Using TPSS in VASP, we calculate the density of 12 crystals of three elements one by one until we find a value within 0.20 g/cm³ of 7.31 g/cm³. Each candidate's mean atomic mass is known beforehand and appears in the table below.

```
candidate         structure  mean atomic mass (u)
GaB3As4               P-43m                 50.23
Al4CO4               Cmc2_1                 20.44
SrZrO3     cubic perovskite                 45.37
GeSiC2                 Pmm2                 31.18
HfSiC2                  R3m                 57.65
Al3As2P                Imm2                 43.63
SrGeO3     cubic perovskite                 41.65
ScGaO3                  R32                 32.54
Hf3Si3N8                 R3                 52.27
Hf2SN2                P-3m1                 83.41
Mn2CoPd              P4/mmm                 68.81
CoRuSi2              P4/mmm                 54.04
```

For crystals of three elements, previous results indicate that the density mostly rises with the mean atomic mass: a higher mean atomic mass tends to mean a higher density. The choice of candidate follows this trend.

First up is Al3As2P, with a calculated density of 3.24 g/cm³. Too low. We move to a crystal with a higher mean atomic mass, namely Mn2CoPd (68.81 u), which gives 8.70 g/cm³. The last two results, joined by a straight line, indicate a mean atomic mass of about 62.40 u. The next candidate is therefore HfSiC2, whose mean atomic mass of 57.65 u is closest, and the calculation gives 7.27 g/cm³. That meets the requirement, and this crystal is the one the search was after. The search took three runs.